## Finding the biaxial strain in the (11-20) plane that gives InN (wurtzite) a wanted maximum zone-centre phonon frequency without LO shift

Using PBEsol in VASP 6.6.1, the maximum zone-centre phonon frequency without LO shift of InN (wurtzite) is calculated at several values of the biaxial strain in the (11-20) plane until it comes to 573.18 cm⁻¹, within 0.70 cm⁻¹. Possible runs are restricted to the settings -2.25, -1.5, -0.75 and 0 %.

The first run, at 0 %, gives 560.39 cm⁻¹. Next run: −1.5 %, which gives 570.30 cm⁻¹. It was chosen because the first run used a setting at one end of the range and gave too low a value, so all remaining candidates lie on one side. The linear estimate from the last two runs is about −1.94 %. The nearest setting that can be used is −2.25 %. It gives 573.67 cm⁻¹. With this, the target 573.18 cm⁻¹ is met within the tolerance. The search is complete.